# Setting the volume per atom of PdPt3Ge4 (Pm) by way of the biaxial strain in the (010) plane

We look for the biaxial strain in the (010) plane that brings the volume per atom of PdPt3Ge4 (Pm) to 16.933 Å³ (tolerance 0.020 Å³), calculating with PBE in GPAW. The choice is limited to 0, +0.75, +1.5 and +2.25 %. Settings in between can't be run.

The first run, at +0.75 %, gives 16.882 Å³. We are too low at the moment. Since stretching a crystal usually gives it more volume, +1.5 % is the sensible next step. It comes out at 16.973 Å³. Between +0.75 % and +1.5 % there are no other settings, and the target of 16.933 Å³ lies between their results. Neither result is within the tolerance, so no setting fits. The best we have is +1.5 %, giving 16.973 Å³. A linear estimate places the target near +1.17 %.